This part searches for a value of the biaxial strain in the (0001) plane that brings the mean nearest-neighbour distance of GaP (wurtzite) to 2.3908 Å. Results within 0.0020 Å count as a match. The method is PBE+D3, and the program is GPAW 26.7.0. Results can be computed for -1.5, -0.75, 0, +0.75 and +1.5 %, but not for any other setting.

The first run, at 0 %, gives 2.3843 Å.

So far the result is too low. Since stretching a crystal usually moves its atoms apart, the next setting should be +0.75 %. The run with +0.75 % gives 2.3962 Å. The settings 0 % and +0.75 % are neighbours. The target of 2.3908 Å lies between their results. Neither result is within the tolerance. The closest one is +0.75 %, with 2.3962 Å. A straight line between the two results reaches the target at about +0.41 %.